Using vdW-DF-cx in SIESTA 5.4.2, we went through 13 crystals that contain gallium one candidate at a time, looking for one with a band gap of 2.661 eV, within 0.100 eV. We used structures that had previously been relaxed with PBEsol. For guidance we list the known mean atomic mass of each candidate:

```json
[
  {"candidate": "Al2Ga2As3N (Pm)", "mean atomic mass (u)": 54},
  {"candidate": "MnGa2O4 (spinel)", "mean atomic mass (u)": 37},
  {"candidate": "GaAlN2 (R3m)", "mean atomic mass (u)": 31},
  {"candidate": "Ga2O3 (Pbcn)", "mean atomic mass (u)": 37},
  {"candidate": "HfGa (WC type)", "mean atomic mass (u)": 124},
  {"candidate": "Ga2O3 (R-3c)", "mean atomic mass (u)": 37},
  {"candidate": "AlGaIn2SbAs3 (Pmm2)", "mean atomic mass (u)": 84},
  {"candidate": "Ti2GaCuSe6 (R3)", "mean atomic mass (u)": 70},
  {"candidate": "Al3GaS6 (R-3)", "mean atomic mass (u)": 34},
  {"candidate": "Ga3SbAsP (P3m1)", "mean atomic mass (u)": 73},
  {"candidate": "GaAuRe2 (P4/mmm)", "mean atomic mass (u)": 160},
  {"candidate": "GaPd2Sb (Pmn2_1)", "mean atomic mass (u)": 101},
  {"candidate": "GaAlP2 (I-42d)", "mean atomic mass (u)": 40}
]
```

We are guided by earlier results for crystals that contain gallium, in which a higher mean atomic mass mostly came with a smaller band gap.

For MnGa2O4, the first candidate, we obtain 0.993 eV.

The value lies below the target, so we move to GaAlN2, whose lower mean atomic mass of 31 u should help. It gives 2.696 eV.

That result lies within the tolerance, which makes this crystal the one sought. The search took two runs in total.